**Tuning the band gap of Al2AsP (P-4m2) through the shear strain between [100] and [001]**

The aim of this part is to find the shear strain between [100] and [001] at which the band gap of Al2AsP (P-4m2) reaches 1.11 eV, to within 0.01 eV, using PBEsol calculations in FLEUR. Before these calculations, the structures of the crystals had been relaxed with a different method, PBE. Only the settings 0, +1.5, +3 and +4.5 % were available for the runs.

A first run was made at 0 % and gave 1.15 eV. Run one used an end setting and came out too high. That leaves settings on one side only. Next is +1.5 %, which gives 1.10 eV.

That is within the tolerance, so this run concluded the search. From interpolation between the runs, the setting that gives exactly 1.11 eV is about +1.20 %.